Goal: the biaxial strain in the (010) plane where ZnCd2SeS2 (Imm2)'s density comes to 5.11 g/cm³, within 0.01 g/cm³. Calculations are done with PET-OMAD-S in UPET 0.3.1. Runs are possible only at -2.4, -1.6, -0.8 and 0 %.

Start at -2.4 %. The result is 5.15 g/cm³.

The current value is too high. Physics tells us that stretching a crystal usually lowers its density. This points to -1.6 %, which gives 5.11 g/cm³. This is within the tolerance of the target value. We stop here after two runs.